The thickness of a film with (111) faces required for a target mean nearest-neighbour distance in Ir (fcc)

The aim was to find the thickness of a film with (111) faces for which the mean nearest-neighbour distance of Ir (fcc) equals 2.689 Å within 0.001 Å. All runs used r2SCAN in the unnamed plane-wave code. Calculations are available only at the following settings: 6.6, 8.8, 11.1 and 13.3 Å.

We began at 11.1 Å, which yields 2.684 Å. This lies below the target. A second run at 6.6 Å, needed to determine the direction of change, yields 2.665 Å. Since the last step increased the deviation, we turned to the other side, at 13.3 Å, which gives 2.688 Å. This lies within the tolerance of the target value, and the search therefore stops here.